Question: which of 9 crystals that contain carbon reaches a Fermi velocity of 3.63 ×10⁵ m/s, within 0.09 ×10⁵ m/s? I compute candidates one by one using PBEsol in CP2K 2026.2. Before these calculations, all structures were relaxed with r2SCAN.

For guidance, here is the mean atomic mass of each candidate, known beforehand.

```
candidate         mean atomic mass (u)
TiVC2 (R-3m)                        31
ZrHfSiC (R3m)                       77
W2GeC (R-3m)                       113
TiCrC2 (R-3m)                       31
Hf2PC (R3m)                        100
Sc2C (CdI2 type)                    34
VWC2 (Pmm2)                         65
Nb2C (CdI2 type)                    66
V2C (CdI2 type)                     38
```

I rely on a trend from earlier results for crystals that contain carbon: those whose mean atomic mass is higher mostly have a Fermi velocity that is higher.

My first run is for V2C. The Fermi velocity is 2.16 ×10⁵ m/s. The result is below the target. Next is ZrHfSiC, whose mean atomic mass is higher at 77 u. It gives 5.75 ×10⁵ m/s. Above the target, so the next candidate should have a lower mean atomic mass. VWC2, at 65 u, gives 2.89 ×10⁵ m/s. Drawing a straight line through the last two points, I expect the target at a mean atomic mass of roughly 68 u. I pick Nb2C (66 u) and get 3.06 ×10⁵ m/s. The search closes without a hit. Aiming at 3.63 ×10⁵ m/s, I expected the wanted mean atomic mass to fall between 66 u and 77 u, following the results so far and the search rule. No candidate left untried falls in that range. My closest result was 3.06 ×10⁵ m/s, for Nb2C.